Looking for the pressure that puts the density of InAlSb2 (P-4m2) at 5.249 g/cm³ to within 0.030 g/cm³, using r2SCAN+D3(BJ) calculations in GPAW 26.7.0. The available settings are limited to 0, 2, 4 and 8 GPa, and the answer must be sought among these.

Starting point 0 GPa, result 5.080 g/cm³.

With the value too low and knowing that pressure raises the density, we step over to 2 GPa. That run gives 5.262 g/cm³.

That is within the tolerance, so the search stops here after two runs.